GaBAs2 (R3m): adjusting biaxial strain in the (0001) plane to reach a set mean nearest-neighbour distance

We looked for the biaxial strain in the (0001) plane at which GaBAs2 (R3m) has a mean nearest-neighbour distance of 2.1577 Å, to within 0.0008 Å, using PBEsol in Quantum ESPRESSO. Only the settings -2.25, -1.5, -0.75 and 0 % were available for the runs.

A first run was made at 0 % and gave 2.1740 Å. Because stretching a crystal usually moves its atoms apart and the last result was too high, the next setting followed directly: -0.75 %. Its run gave 2.1684 Å.

From a linear estimate through the last two runs, the target lay at about -2.18 %. We ran the nearest available setting, -2.25 %, and got 2.1579 Å. This was within the tolerance, so the search ended after three runs.